## Tuning the refractive index at 193 nm of Bi2TeO6 (Cmce) by pressure

At which pressure does the refractive index at 193 nm of Bi2TeO6 (Cmce) reach 2.91, within 0.02? We answered this with calculations using r2SCAN (shifted to the HSE06 gap) in VASP. Calculations are available only at 0, 3, 6 and 9 GPa, so the answer is limited to these settings.

The search began at 0 GPa, where the value is 2.68.

With the first run at an extreme setting giving too low a value, there was only one way to go, and 6 GPa was run next, giving 3.11.

By a linear estimate from the last two results the target lies near 3.2 GPa, so the next run was at 3 GPa, the closest available, giving 2.91.

That is close enough to the target, 2.91, and the search stops here after three runs.

The table below lists all runs described above, in the order in which they were made.

```
pressure (GPa)  refractive index at 193 nm
0                                     2.68
6                                     3.11
3                                     2.91
```